The search looked for an effective hole mass of 0.395 mₑ, within 0.020 mₑ, among 11 crystals that contain sulfur. Each candidate was calculated in turn in the unnamed plane-wave code at the HSE06 level.

Below, each candidate is listed with its minimum direct gap, taken from earlier calculations.

| candidate | structure | minimum direct gap (eV) |
|---|---|---|
| GaInAu2S4 | I-4 | 0.676 |
| Zn2HgS3 | I2_12_12_1 | 1.640 |
| La4TeSO4 | Cmmm | 3.425 |
| MgCu2SiSe2S2 | Fmm2 | 2.402 |
| Na2GaInS4 | I-4 | 3.398 |
| InAuS2 | I-42d | 0.382 |
| ZnGa2CdCu2S6 | P1 | 1.643 |
| LiInSeS | I2_12_12_1 | 2.927 |
| Zn3Be2SeS4 | I-4m2 | 3.868 |
| GeS2 | I-42d | 3.881 |
| Zn3Hg2SeS4 | I-4m2 | 1.250 |

For crystals that contain sulfur, earlier results indicated that the effective hole mass was mostly larger where the minimum direct gap was larger. This rule guided the search.

The search began with La4TeSO4, which gave 0.643 mₑ.

Too high. The search moved to a smaller minimum direct gap and chose Zn2HgS3, at 1.640 eV, which gave 0.393 mₑ.

This was the crystal sought, and the search ended after two runs.